At which pressure does the density of GaIn2Se2S2 (P3m1) reach 5.6 g/cm³, within 0.1 g/cm³? We answer this with PBE+D3(BJ) calculations in Quantum ESPRESSO 7.5. The available settings are 0, 2, 4 and 8 GPa, and no others can be used for a run.

Our first calculation is at 0 GPa. It gives 4.9 g/cm³. So far the result is too low. We know that pressure raises the density, and this tells us which side to move to. The next setting is 2 GPa, and it gives 5.1 g/cm³. From the last two runs, a straight line suggests 7.0 GPa. We take the nearest available setting, 8 GPa, and obtain 5.6 g/cm³. Since this lies within the tolerance, we stop here.